### GaIn5Te3Se3 (single layer): share of In replaced by Al for a specified mean nearest-neighbour distance

For GaIn5Te3Se3 (single layer), the share of In replaced by Al giving a mean nearest-neighbour distance of 2.5152 Å, within 0.0030 Å, is located through PBEsol calculations in GPAW. Only the following settings are available for runs: 0, 20, 60, 80 and 100 %.

A first calculation at 20 % yields 2.5818 Å. The value is above target. To find the direction, the next run is at 60 %: 2.5237 Å.

The step moved toward the target but fell short, so 100 % is next: 2.5072 Å. A straight-line estimate gives about 81 %. The nearest setting, 80 %, yields 2.5137 Å. With this result inside the tolerance, the search ends. It took four runs.